The target was a density of 6.54 g/cm³ for LaSb (rock salt), within 0.01 g/cm³, reached by varying the share of Sb replaced by As. The calculations used LDA in Quantum ESPRESSO 7.5. Runs were possible only at 0, 25, 50, 75 and 100 %.

The first run, at 0 %, gave 6.60 g/cm³. Since the opening run sat at the edge of the available settings and came out too high, only one direction was left to search. 50 % followed and returned 6.48 g/cm³. From a straight line through the last two points, the target lay at about 25 %. A run at the nearest available setting, 25 %, returned 6.54 g/cm³. The tolerance was met at this point, and the search for 6.54 g/cm³ was complete.